Finding the pressure that gives Ba2CaOsO6 (Fm-3m) a target maximum atomic spin moment

At which pressure does the maximum atomic spin moment of Ba2CaOsO6 (Fm-3m) reach 1.22 μB, within 0.01 μB? Calculations with PBE in VASP answer this. Calculations are available only at the following settings: 0, 3, 6 and 12 GPa.

The search begins at 0 GPa, with a result of 1.28 μB. Starting at an extreme setting gave a value above the target. The remaining candidates therefore all lie on one side, and 6 GPa is tried next. The result is 1.24 μB. Continuing in the same direction, the run at 12 GPa yields 1.18 μB. The search ends without a match. Settings 6 GPa and 12 GPa are neighbours, and their results enclose the target of 1.22 μB, yet both miss the tolerance. Closest is 6 GPa at 1.24 μB. Linear interpolation places the target near 8.0 GPa.